Target longitudinal speed of sound 5.5 km/s, tolerance 0.1 km/s, among 10 crystals that contain copper. Calculations one candidate at a time, EAM in LAMMPS 22 Jul 2025.

Each candidate's mean atomic mass is already available:

```
candidate           mean atomic mass (u)
CuAg3 (Cu3Au type)                  96.8
CoCu2Ag (Cmmm)                      73.5
Co3NiCu4 (C2)                       61.2
Co9Cu (Amm2)                        59.4
Co2CuPt (Pmmm)                      94.1
CoCu5 (C2/m)                        62.8
Co2Cu2Ag (C2/m)                     70.6
Co5CuAg2 (P3m1)                     71.7
Ti2CuMo9 (C2/m)                     85.2
Co3NiCu5Pt (P4mm)                   74.8
```

Among crystals that contain copper, those with a higher mean atomic mass have mostly had a lower longitudinal speed of sound in earlier results. The choice follows this trend. Run 1: Co5CuAg2. Result 4.7 km/s. A lower mean atomic mass should raise the result. Candidate Co9Cu (59.4 u) gives 5.5 km/s. The target was 5.5 km/s, and this crystal meets it. Search stopped after two runs.